Here we have 11 crystals of four elements. We want one whose volume per atom is 15.0 Å³, give or take 0.1 Å³. The runs use PBEsol+U in the unnamed plane-wave code, one candidate at a time.

The table gives the known mean atomic mass of each candidate.

```json
[
  {"candidate": "Sr2ZrTiO6", "structure": "Fm-3m", "mean atomic mass (u)": 41.0},
  {"candidate": "Ba2HfTiO6", "structure": "P4/mmm", "mean atomic mass (u)": 59.7},
  {"candidate": "RbLuTi2O6", "structure": "Amm2", "mean atomic mass (u)": 45.2},
  {"candidate": "BaSrHf2O6", "structure": "Cmmm", "mean atomic mass (u)": 67.8},
  {"candidate": "Ba2ZrHfO6", "structure": "P4/mmm", "mean atomic mass (u)": 64.0},
  {"candidate": "TiSnPb2O6", "structure": "Fm-3m", "mean atomic mass (u)": 67.7},
  {"candidate": "NbPb2BiO6", "structure": "P4/mmm", "mean atomic mass (u)": 81.2},
  {"candidate": "Sr2TiSnO6", "structure": "P4/mmm", "mean atomic mass (u)": 43.8},
  {"candidate": "ZrHfTi2O8", "structure": "I-4", "mean atomic mass (u)": 41.1},
  {"candidate": "TiSnPb2O6", "structure": "P4/mmm", "mean atomic mass (u)": 67.7},
  {"candidate": "TaPb2BiO6", "structure": "P4/mmm", "mean atomic mass (u)": 90.0}
]
```

Earlier results hold a useful hint for crystals of four elements. Those with a higher mean atomic mass tend to have a larger volume per atom. So the mean atomic mass guides the search. We start with Ba2HfTiO6. The result is 13.5 Å³. This is too low. So we pick a crystal with a higher mean atomic mass: NbPb2BiO6, with 81.2 u. It gives 15.0 Å³. So this is the crystal we were looking for.